This brief records a search for the biaxial strain in its plane that brings the mean nearest-neighbour distance of Nb2TeSe3 (single layer) to 2.6525 Å, to within 0.0010 Å, using PBE as implemented in GPAW 26.7.0. Calculations are available only at the following settings: 0, +1, +2 and +3 %.

A first calculation is made at 0 %, with the result 2.6385 Å. At this stage the result is too low. It is known that stretching a crystal usually moves its atoms apart. The search therefore moves to +2 %, where the value is 2.6523 Å. With this result inside the tolerance, the search stops.